Using PBEsol in VASP, I search for the biaxial strain in the (001) plane that gives HfIr3 (Cu3Au type) a density of 21.062 g/cm³, with a tolerance of 0.040 g/cm³. In this workflow I am limited to the settings -1.2, 0, +1.2 and +2.4 %.

At 0 %, the first calculation yields 20.804 g/cm³.

The value so far is too low. Since stretching a crystal usually lowers its density, I moved to -1.2 %, which gave 21.041 g/cm³.

This result is close enough to the target of 21.062 g/cm³, and I end the search after two runs.